The goal is the share of K replaced by Na at which K5CuSb2 (R-3m) has a lattice parameter a of 5.271 Å, to within 0.030 Å. Runs use PBEsol in GPAW 26.7.0. Settings available for runs: 0, 20, 60, 80 and 100 %. Intermediate values are not covered.

Starting at 80 %, the result is 5.328 Å. The result lies above the target. To find the direction, a second run at 20 % follows, giving 5.828 Å. The last step went the wrong way, so the next run is at 100 %, on the other side. It gives 5.265 Å. The result lies within the tolerance, and the search ends after three runs.